This search uses optB86b-vdW in VASP to calculate the effective electron mass of 10 crystals of four elements, one at a time, until one comes to 0.60 mₑ within 0.03 mₑ. The structures used here had been relaxed beforehand with a different method, PBEsol. Each candidate's minimum direct gap is available from earlier work, summarised here:

| candidate | structure | minimum direct gap (eV) |
|---|---|---|
| Ba2GeSnF12 | C2/m | 5.356 |
| LaLuAl2O6 | I-42m | 3.912 |
| TaNbAg2O6 | R3 | 1.761 |
| CdPbSeS | R3m | 0.906 |
| Sr2ZrGeO6 | Amm2 | 2.801 |
| KLuCdH6 | P3m1 | 1.492 |
| Ba2ZrGeO6 | Amm2 | 2.540 |
| HfSi2GeO8 | Pm | 2.013 |
| BaHfAl2O6 | I-42m | 3.425 |
| BaCaTi2O6 | R3m | 2.300 |

The choice is guided by a trend seen earlier for crystals of four elements: those with a larger minimum direct gap tend to have a larger effective electron mass. The search opens with CdPbSeS, and the result is 0.21 mₑ. Since the value falls short, we turn to HfSi2GeO8, with a larger minimum direct gap of 2.013 eV. The result is 0.60 mₑ. This crystal meets the target, so the search is done.